### Worked example: the biaxial strain in the (001) plane at which NbO2 (I4_1/amd) reaches a given volume per atom

The task is to find the biaxial strain in the (001) plane at which NbO2 (I4_1/amd) has a volume per atom of 11.96 Å³, within 0.02 Å³. Each trial is an RPBE calculation in SIESTA 5.4.2. Runs are available at -1.5, -1, -0.5 and 0 % only, so the answer must be sought among these settings.

At 0 % the calculation gives 12.25 Å³.

It is known that stretching a crystal usually gives it more volume. With the present result too high, that points us towards -1 %, and the calculation there gives 12.05 Å³.

The straight line through the last pair of points crosses the target at about -1.45 %, so the next run is at -1.5 %, the nearest setting. It yields 11.95 Å³.

This is within the tolerance, so the search stops here.